## The strain along [010] under uniaxial stress at which SiO2 (Cmce) attains a chosen volume per atom

Here the question is at which strain along [010] under uniaxial stress the volume per atom of SiO2 (Cmce) comes to 16.651 Å³ (within 0.009 Å³). Calculations with non-SCC DFTB in DFTB+ provide the answer. Runs are available at 0, +0.5, +1 and +1.5 % and at no other settings.

The first run, at +1 %, gives 16.597 Å³.

The value so far is too low. Since stretching a crystal usually gives it more volume, the next run moved to +1.5 %, which gave 16.650 Å³. This is close enough to 16.651 Å³ to satisfy the tolerance, and the search stops at this point.